I sought, among 11 crystals of space group R3m that contain molybdenum, a crystal with a volume per atom of 13.093 Å³ within 0.100 Å³. The volume per atom was computed with MACE-MPA-0 in MACE 0.3.16, one candidate at a time. The following table shows the mean atomic mass for each candidate, known in advance.

| candidate | mean atomic mass (u) |
|---|---|
| TaNbMnMo3 | 102.77 |
| ZrMoSiN | 57.32 |
| MoSiC2 | 37.01 |
| Nb3Co7Mo3 | 75.32 |
| Ta2Co7Mo4 | 89.09 |
| TiMoCN | 42.46 |
| Ta3Co7Mo3 | 95.63 |
| Ti2Co7Mo4 | 68.62 |
| NbMoCN | 53.72 |
| ZrMoCN | 53.30 |
| HfMoCN | 75.11 |

In earlier results for crystals of space group R3m that contain molybdenum, the mean atomic mass and the volume per atom have mostly risen together, a higher mean atomic mass going with a larger volume per atom. I follow this trend in picking the next candidate.

For TaNbMnMo3, the first candidate, I obtain 15.867 Å³. The result is above the target. Moving to a lower mean atomic mass, I took Ti2Co7Mo4, at 68.62 u, which gives 12.739 Å³. A linear estimate from the last two results places the target near a mean atomic mass of 72.48 u. The closest remaining candidate is HfMoCN (75.11 u), which gives 11.027 Å³. Contrary to expectation, HfMoCN moves the result away from the target. The mean atomic mass is thus only a partial guide, but I keep to the search. Since the value falls short of the target, the next candidate should have a higher mean atomic mass. I chose Ta3Co7Mo3 (95.63 u) and obtained 13.065 Å³. The search is over: this is the crystal that meets the target of 13.093 Å³.